Which of 9 crystals that contain hydrogen has a Young's modulus of 27.67 GPa, within 3.00 GPa? I calculate the Young's modulus with PBEsol+D3 in SIESTA, one candidate at a time. Earlier calculations provide the volume per atom for each candidate, as follows.

| candidate | structure | volume per atom (Å³) |
|---|---|---|
| KNa3H4 | Pm-3m | 15.827 |
| Mg3H4O5 | P-3m1 | 7.919 |
| KNaH2 | P4/mmm | 17.942 |
| Rb4HCl3 | P4/mmm | 33.688 |
| Ca4H3F5 | P-43m | 13.011 |
| Ca4H7F | P-43m | 12.691 |
| NaH | rock salt | 13.258 |
| KH | rock salt | 21.584 |
| K3NaH4 | Pm-3m | 19.815 |

For crystals that contain hydrogen, a larger volume per atom has mostly gone with a lower Young's modulus in earlier results, and this guided my choice.

1. The first candidate is Ca4H7F, with a Young's modulus of 83.90 GPa.
2. The result is too high. I move to a larger volume per atom and try KH (21.584 Å³), which gives 26.05 GPa.

This is the crystal I was looking for.